Our search covers 15 crystals that contain zinc. The target is a formation energy of −1.273 eV/atom with a tolerance of 0.070 eV/atom. Each step is one calculation with PBE in VASP 6.6.1. Before we begin, it helps to see what is known. Earlier calculations give the following mean nearest-neighbour distances for the candidates.

```
candidate           mean nearest-neighbour distance (Å)
Zn3SO2 (Imm2)                                     2.062
ZnCd3Se4 (P-43m)                                  2.574
Zn5CuO6 (P3m1)                                    1.992
Zn8Cu5 (I-43m)                                    2.547
Zn3CdTe4 (Amm2)                                   2.700
ZnCd3Te2Se2 (Cmm2)                                2.636
Ti4ZnCd (Cmmm)                                    2.819
ZnCdSe2 (Pmc2_1)                                  2.534
ZnCuSe2 (R3m)                                     2.424
ZnHgTeS (P3m1)                                    2.498
CaZn3O4 (Amm2)                                    2.024
Zn3AlPt3Ge (Amm2)                                 2.612
Zn3Cu2O5 (R3m)                                    1.976
Mg3ZnO4 (I4/mmm)                                  2.126
Zn5CdTeS5 (P3m1)                                  2.408
```

A trend from earlier results guides the choice. Among crystals that contain zinc, those whose mean nearest-neighbour distance is larger mostly have a formation energy that is higher.

We begin with ZnCd3Se4. Its formation energy comes out as −0.635 eV/atom.

The value is above the target. We therefore choose Zn5CdTeS5, which has a smaller mean nearest-neighbour distance of 2.408 Å, and obtain −0.655 eV/atom.

Too high. To bring the value down, we move to a smaller mean nearest-neighbour distance. The next candidate is Zn3SO2 with 2.062 Å, and it gives −1.163 eV/atom.

A straight line through the last two results puts the target at a mean nearest-neighbour distance of about 1.987 Å. Of the crystals left, Zn5CuO6 comes nearest, with 1.992 Å. It gives −1.254 eV/atom.

This is within the tolerance of the target, so this crystal is the one we were looking for.